Here I look among 10 crystals that contain sulfur for one with a density of 2.572 g/cm³ within 0.200 g/cm³, calculating each candidate in turn with PBEsol in VASP.

I use the known mean atomic mass of the candidates, given in the following table.

```
candidate,structure,mean atomic mass (u)
PdS,P4_2/m,69.2
Pb2S3,Pm-3m,102.1
CdS,NiAs type,72.2
TiAg2S3,P3m1,60.0
KScS2,P1,37.0
Ca2PtS3,Cmmm,61.9
Zn2SeS,P-4m2,60.4
HfS,WC type,105.3
WSeS,C2/m,98.3
MoS2,fluorite,53.4
```

In earlier results for crystals that contain sulfur, the density is mostly higher when the mean atomic mass is higher. This tells me which candidate to try.

1. I begin with PdS and get a density of 6.823 g/cm³.
2. To bring the value down I need a lower mean atomic mass, so I calculate KScS2 (37.0 u) and find 2.703 g/cm³.

With this I have found the crystal for the target of 2.572 g/cm³ after two runs.